The search covers 13 crystals that contain aluminium, looking for a mean nearest-neighbour distance of 2.196 Å give or take 0.030 Å. Each candidate is calculated in turn, with PBEsol in the unnamed plane-wave code. The candidates, with their known mean atomic mass:

```json
[
  {"candidate": "MgHfAl2O6", "structure": "R3", "mean atomic mass (u)": 35.3},
  {"candidate": "V12AlSn3", "structure": "Fm-3", "mean atomic mass (u)": 62.2},
  {"candidate": "AlGa3Sb3P", "structure": "R3m", "mean atomic mass (u)": 79.1},
  {"candidate": "AlGaC", "structure": "half-Heusler", "mean atomic mass (u)": 36.2},
  {"candidate": "AlGa6In5Sb9As3", "structure": "Cm", "mean atomic mass (u)": 97.5},
  {"candidate": "MnAl2Si", "structure": "P6_3/mmc", "mean atomic mass (u)": 34.2},
  {"candidate": "AlCu2Mo3", "structure": "P4/mmm", "mean atomic mass (u)": 73.7},
  {"candidate": "Al4CuPt", "structure": "I422", "mean atomic mass (u)": 61.1},
  {"candidate": "Al7Ir", "structure": "Cmmm", "mean atomic mass (u)": 47.6},
  {"candidate": "Sc2AlInO6", "structure": "P-6m2", "mean atomic mass (u)": 32.8},
  {"candidate": "NbCrAlC", "structure": "P6_3mc", "mean atomic mass (u)": 46.0},
  {"candidate": "Sc3Al3Ga5BN12", "structure": "P31m", "mean atomic mass (u)": 31.0},
  {"candidate": "SrAlGaSe4", "structure": "P4/nbm", "mean atomic mass (u)": 71.5}
]
```

For crystals that contain aluminium, earlier results link a higher mean atomic mass with a larger mean nearest-neighbour distance in most cases. That trend steers the choice of candidate.

The first candidate is Sc3Al3Ga5BN12, with a mean nearest-neighbour distance of 1.873 Å.

Below the target, so the search moves to a higher mean atomic mass. Al4CuPt, with 61.1 u, gives 2.560 Å.

On a linear estimate the target needs a mean atomic mass of about 45.2 u. Among the remaining candidates, NbCrAlC is closest at 46.0 u. Its result is 2.186 Å.

This is the crystal in question, and the search ends.